Using PET-OMAD-S+D3(BJ) in UPET, we go through 13 crystals of four elements one at a time, looking for a formation energy of -0.6431 eV/atom within 0.0600 eV/atom. We start from the known mean atomic mass of each candidate:

| candidate | structure | mean atomic mass (u) |
|---|---|---|
| Mo2TeSe2S | R3m | 85 |
| Mg2Cd3Hg3S8 | P222 | 78 |
| GaIn2AsP2 | Imm2 | 73 |
| Hg5Te2Se2S | R3m | 145 |
| BiSb5Te6Se3 | Cm | 121 |
| Cs2AgSbCl6 | Fm-3m | 71 |
| YSc2GaN4 | Cmmm | 38 |
| K4I2BrCl | Cm | 66 |
| MgZn2SeS2 | I-4m2 | 50 |
| Al3GaTeSe3 | Cm | 64 |
| Sc3AlInN5 | Cm | 35 |
| NaInCd2Se4 | I-42m | 85 |
| YScIn2N4 | R-3m | 52 |

Earlier results give a guide for crystals of four elements: when the mean atomic mass is higher, the formation energy is mostly higher as well.

We begin with Hg5Te2Se2S, which gives -0.0936 eV/atom. Since the result is above the target, we pick BiSb5Te6Se3, with a lower mean atomic mass of 121 u. Result: -0.2001 eV/atom. The value is too high. Going to a lower mean atomic mass, the next candidate is Mo2TeSe2S at 85 u, giving -0.6536 eV/atom. This crystal meets the target, and we stop after three runs.